Calculations with PBE+D3(BJ), run in VASP, are made one candidate at a time to find which of 10 crystals that contain cadmium reaches a mean nearest-neighbour distance of 2.1929 Å, within 0.0400 Å.

The candidates and their known values of the mean atomic mass are given below.

\begin{tabular}{lrr}
\hline
candidate & structure & mean atomic mass (u) \\
\hline
CsCdBr3 & cubic perovskite & 97.0 \\
Mg2ZnCdO4 & P4/mmm & 36.3 \\
Zn5CdSe6 & Amm2 & 76.1 \\
CaCdH4O4 & P2/m & 22.1 \\
Cd2GeSnO6 & R3 & 51.2 \\
Mg2CdCl6 & P-31m & 41.5 \\
CdO & zinc blende & 64.2 \\
HgCdTe2 & R3m & 142.1 \\
CdI2 & R-3m & 122.1 \\
CdSnSbI & Pmmn & 119.9 \\
\hline
\end{tabular}

Earlier results indicate that, for crystals that contain cadmium, the mean nearest-neighbour distance is mostly larger where the mean atomic mass is higher. The choice of candidates follows this pattern.

The search begins with Zn5CdSe6. Its mean nearest-neighbour distance is 2.3710 Å.

The result lies above the target. The next candidate therefore has a lower mean atomic mass: CdO, at 64.2 u, which gives 2.2150 Å.

This crystal meets the target within the tolerance, which ends the search after two runs.